## Solution: picking one of the crystals that contain aluminium with a set minimum direct gap

Using TASK in GPAW, candidates among 8 crystals that contain aluminium are calculated one by one until one has a minimum direct gap within 0.10 eV of 2.83 eV. All structures come from an earlier relaxation with PBE, a different method.

The table gives the known mean atomic mass of the candidates:

| candidate | mean atomic mass (u) |
|---|---|
| GaAl3N4 (P3m1) | 25.84 |
| AlN (zinc blende) | 20.49 |
| AlCuS2 (I-42d) | 38.66 |
| AlCuTe2 (I-42d) | 86.43 |
| YAlO3 (P6_3/mmc) | 32.78 |
| AlSb (zinc blende) | 74.37 |
| AlCuSe2 (I-42d) | 62.12 |
| AlGaIn2N4 (Pm) | 47.80 |

Among crystals that contain aluminium, a higher mean atomic mass has mostly gone with a smaller minimum direct gap in earlier results, so the search uses this as a guide.

1. Starting with YAlO3, the result is 6.01 eV.
2. To bring the value down, AlSb is taken next, since its mean atomic mass is higher (74.37 u). The result is 2.74 eV.

Here the crystal meets the target of 2.83 eV, and no further candidates need checking.